We look for the strain along [11-20] under uniaxial stress at which Bi5Sb3 (R3m) has a volume per atom of 35.035 Å³. A deviation of up to 0.010 Å³ is accepted. The calculations use r2SCAN in the unnamed plane-wave code. The only settings that can be computed are -1.6, -0.8, 0, +0.8 and +1.6 %.

The first setting tried is 0 %. The calculation gives 34.972 Å³. At this point the value is too low. The relevant fact is that stretching a crystal usually gives it more volume. This points to +0.8 % as the next setting. The run gives 35.032 Å³. This value is close enough to 35.035 Å³. The search ends after two runs.